InAgBr2 (R3m): vary pressure until the lattice parameter a is 4.2084 Å (tolerance 0.0400 Å). Calculated with PBEsol using VASP. Runs are available only at 0, 1, 2, 3 and 4 GPa.

At 0 GPa: 4.3573 Å. Because pressure usually shortens the lattice parameters, a value that is too high calls for a step toward 2 GPa. Run at 2 GPa: 3.9353 Å.

A line through the last two results gives about 0.7 GPa. Nearest setting is 1 GPa, result 4.1989 Å. That meets the tolerance. No further runs needed.